Which of 11 crystals of three elements has a mean nearest-neighbour distance of 3.506 Å, within 0.020 Å? Candidates are calculated one at a time with LDA in SIESTA 5.4.2. Candidates and their known mean atomic mass:

| candidate | structure | mean atomic mass (u) |
|---|---|---|
| CoWP | Pnma | 91 |
| GaAuTe2 | P-6m2 | 130 |
| LiInAg2 | Heusler | 84 |
| Zn5Te4Se | R3m | 92 |
| Al3Cu3Ir2 | P3m1 | 82 |
| Ba4BiSb | I4mm | 147 |
| PtSnS4 | P-3m1 | 74 |
| GaInO2 | P4mm | 54 |
| ZnNiPt2 | C2/m | 129 |
| TiNbC2 | R-3m | 41 |
| TaAlTe4 | P-6m2 | 120 |

The choice is guided by earlier results for crystals of three elements: a higher mean atomic mass there mostly comes with a larger mean nearest-neighbour distance.

The search starts with PtSnS4, whose mean nearest-neighbour distance comes out as 2.481 Å.

To raise the result, Ba4BiSb is tried, with a higher mean atomic mass of 147 u. It gives 3.511 Å.

This crystal is the one sought, and the search ends.